**Finding the share of Y replaced by Zr at which YB2 (P6/mmm) reaches a target entropy at 298 K**

We want the share of Y replaced by Zr at which YB2 (P6/mmm) has an entropy at 298 K of 13.07 J/(K·mol of atoms). A tolerance of 0.10 J/(K·mol of atoms) is allowed. The runs use PET-OMAD-S in UPET 0.3.1. Only 0, 25, 50, 75 and 100 % can be used as settings.

We start at 0 %. The result is 15.29 J/(K·mol of atoms). The first run used the setting at one end of the range, and its value came out too high. Only settings on one side remain, so 50 % is next. It gives 13.47 J/(K·mol of atoms). Not far enough yet. The next run goes on to 100 %. It gives 12.81 J/(K·mol of atoms). From the last two runs, a linear estimate gives about 80 %. The closest setting we can use is 75 %. This gives 13.09 J/(K·mol of atoms). Close enough. The search stops after four runs.